The question is which biaxial strain in the (001) plane brings the minimum direct gap of ScVO4 (I4_1/amd) to 4.32 eV, within 0.01 eV. Calculations with HSE06 in VASP 6.6.1 answer it. Runs are possible only at 0, +1, +2 and +3 %.

At 0 %, the first result is 4.23 eV.

The first setting lay at the edge of the range. The resulting value was too low. The search could only continue in one direction. It continued with +1 %. The value there is 4.26 eV.

A straight line through the last two runs reaches the target near +3.0 %. The nearest available setting is +3 %. It gives 4.32 eV.

This meets the target of 4.32 eV within the tolerance. The search stops after three runs.